Tuning the mean nearest-neighbour distance of AlBAsN (P-6m2) by share of As replaced by Sb

We looked for the share of As replaced by Sb at which the mean nearest-neighbour distance of AlBAsN (P-6m2) comes to 1.94 Å, allowing a tolerance of 0.01 Å. Each run used PET-MAD-S 1.6+D3(BJ) in UPET. Bear in mind that we can only look at 0, 25, 50, 75 and 100 %, since those are the settings for which runs can be done here.

Starting from 25 %, the first result is 1.89 Å.

That is too low, and one run alone does not show which way to move, so a second run was made at 75 %. It gives 1.94 Å.

That is close enough to the target of 1.94 Å, and the search ends.